### Reaching a target elastic constant C11 in HfO2 (P4_2/nmc) by varying the pressure

We want the pressure at which HfO2 (P4_2/nmc) has an elastic constant C11 of 446.8 GPa. A deviation of up to 4.0 GPa is acceptable. The calculations use PET-OMAD-S in UPET 0.3.1. Runs are available only at 0, 2.5, 5 and 7.5 GPa.

The starting point is 0 GPa. There the value is 371.7 GPa.
The search starts at the edge of the range of settings. That first value is already too low. So every remaining candidate lies on one side. Next comes 2.5 GPa. The result is 392.6 GPa.
The last two runs define a straight line. That line hits the target at roughly 9.0 GPa. The run at 7.5 GPa, the nearest setting, gives 447.9 GPa.
This falls within the tolerance. No further runs are needed.